Target: a band gap of 0.395 eV for SiGe (zinc blende), within 0.005 eV. The pressure is varied in PBEsol runs with Quantum ESPRESSO 7.5. Settings are limited to 0, 1.5, 3, 4.5 and 6 GPa.

At 0 GPa, the first run gives 0.463 eV. Because the first run already sits at the end of the available range and its result is too high, the search continues on the one remaining side with 1.5 GPa, which yields 0.435 eV. From the last two runs, a straight line points to about 3.6 GPa. Running at the nearest setting, 3 GPa, gives 0.407 eV. Right direction, not far enough. Next is 4.5 GPa, which gives 0.380 eV. The target of 0.395 eV falls between the results for 3 GPa and 4.5 GPa, and neither is close enough. The best available is 3 GPa, with 0.407 eV. Interpolating linearly between the two gives about 3.7 GPa.